The question is which biaxial strain in the (0001) plane brings the density of Al5As3P2 (R3m) to 3.21 g/cm³ within 0.01 g/cm³. It is answered by runs with GFN1-xTB in tblite. Runs are possible only at -1, -0.5, 0, +0.5 and +1 %.

The search begins at 0 %, which gives 3.26 g/cm³. So far the value is too high. It is known that stretching a crystal usually lowers its density. This points to +1 % as the next setting. The result is 3.21 g/cm³. This is within the tolerance. The search ends.